## A target estimated Vickers hardness among crystals of two elements

We're looking through 12 crystals of two elements for an estimated Vickers hardness of 8.57 GPa, with a tolerance of 0.50 GPa. The estimated Vickers hardness of each candidate is calculated with PET-OMat-S in UPET as we go. Earlier calculations have the mean nearest-neighbour distance for all the candidates, listed below.

| candidate | structure | mean nearest-neighbour distance (Å) |
|---|---|---|
| Si7Sn | P-4m2 | 2.41 |
| AlN | wurtzite | 1.90 |
| Si3Ge5 | P-43m | 2.44 |
| Si13Ge | R3m | 2.37 |
| Ge4Sn | I-4m2 | 2.56 |
| SiSn | wurtzite | 2.63 |
| Sn3N4 | P6_3/m | 2.05 |
| Si5C3 | P-43m | 2.00 |
| Ge3Sn | Cm | 2.54 |
| Si5Sn2 | R3m | 2.44 |
| GaN | wurtzite | 1.97 |
| Si11Sn | C2 | 2.38 |

Earlier results for crystals of two elements show that those with a larger mean nearest-neighbour distance mostly have a lower estimated Vickers hardness, so we use that to choose. We start with Ge4Sn, whose estimated Vickers hardness comes out as 5.07 GPa. The result lies below the target. The next candidate therefore has a smaller mean nearest-neighbour distance, namely Si11Sn at 2.38 Å, and gives 8.31 GPa. That matches 8.57 GPa, so the search ends here after two runs.